## Which of the crystals that contain hafnium reaches a given longitudinal speed of sound

Which of 12 crystals that contain hafnium has a longitudinal speed of sound of 6.207 km/s, within 0.090 km/s? This is answered by calculating the longitudinal speed of sound of one candidate at a time, with SevenNet-0 in SevenNet. Previous calculations provide the volume per atom of each candidate. They are summarised in the table below.

```
candidate          volume per atom (Å³)
HfTa2NbO8 (Pmmm)                 12.325
ZrHf5N2 (C2)                     17.742
HfZn3AlGa2 (C2/m)                18.344
HfRu (CsCl type)                 17.124
ZrHf4Al3 (P-6m2)                 20.193
ScHfB4 (Immm)                     9.989
CaHfO2F2 (R3m)                   12.472
ZrHfTiGeO8 (I-4)                 10.793
ZrHfTi2Si4 (Pm)                  16.292
Hf2MoCN2 (P-3m1)                 11.407
ZrHfW2N4 (P-3m1)                 10.816
HfVB2 (P4/mmm)                   12.296
```

Among crystals that contain hafnium, earlier results suggest that the longitudinal speed of sound mostly falls as the volume per atom rises. The search uses this to choose the next candidate. For the first candidate, ZrHfTi2Si4, the calculation gives 6.057 km/s. Too low, so the next choice is CaHfO2F2, whose volume per atom is smaller (12.472 Å³). The result is 5.654 km/s. The result for CaHfO2F2 moved away from the target, against the rule of thumb. So the volume per atom is not all that counts, and the search continues. To bring the result up, the search picks a crystal with a smaller volume per atom: ZrHfTiGeO8 (10.793 Å³). It gives 6.399 km/s. Drawing a straight line through the last two points gives a volume per atom of roughly 11.226 Å³ for the target, and the nearest remaining candidate, Hf2MoCN2 (11.407 Å³), yields 5.685 km/s. A linear estimate from the last two results places the target near a volume per atom of 10.958 Å³. The closest remaining candidate is ZrHfW2N4, at 10.816 Å³. It gives 6.229 km/s. With this result the search is complete. It took five runs in total.